**Adjusting the biaxial strain in the (001) plane to set the density of TiTaMo4 (P2/m)**

The aim was to find the biaxial strain in the (001) plane that brings the density of TiTaMo4 (P2/m) to 10.493 g/cm³, within a tolerance of 0.020 g/cm³, on the basis of EAM calculations carried out in LAMMPS. Runs can be carried out only at -1.5, -0.75, 0, +0.75 and +1.5 %, with no intermediate settings.

At 0 %, the initial run returns 10.402 g/cm³. So far the value is too low. It is known that stretching a crystal usually lowers its density, and the search therefore continues with −1.5 %, for which we obtain 10.583 g/cm³. From a straight line through the last two points, the target should lie at roughly −0.75 %. The run at −0.75 %, the nearest setting available, yields 10.493 g/cm³. This agrees with the target of 10.493 g/cm³ within the tolerance, and the search therefore ends here.

Each of the runs mentioned above appears in the table below, which preserves the order of execution.

| strain (%) | density (g/cm³) |
|---|---|
| 0 | 10.402 |
| −1.5 | 10.583 |
| −0.75 | 10.493 |